**Exercise: setting the transverse strain of BaGa2H2 (P-3m1) by changing the strain along [0001] under uniaxial stress**

In this exercise, we look for the strain along [0001] under uniaxial stress at which BaGa2H2 (P-3m1) has a transverse strain of -0.25 %, to within 0.04 %. The calculations use vdW-DF-cx in SIESTA. The settings you can choose from are -3, -1.5, +1.5 and +3 %, and nothing in between can be run.

Our first run is at -1.5 %. The result is 0.18 %. We move to +1.5 %, since the value so far is too high and a crystal that is stretched in one direction usually shrinks across it. This run gives -0.23 %. This is within the tolerance, so the search ends here.